For BAs (zinc blende), the maximum zone-centre phonon frequency without LO shift depends on biaxial strain in the (110) plane. The aim is a value of 676 cm⁻¹, within 1 cm⁻¹. The calculations are done with PET-OMat-S in UPET 0.3.1. The settings at which a calculation may be performed are restricted to -1, 0, +1 and +2 %.

A first calculation at 0 % gives 688 cm⁻¹.

This is too high. One run does not show which way to go. So the second run is at +2 %. It gives 676 cm⁻¹.

The target is 676 cm⁻¹, and this is within the tolerance. We stop here.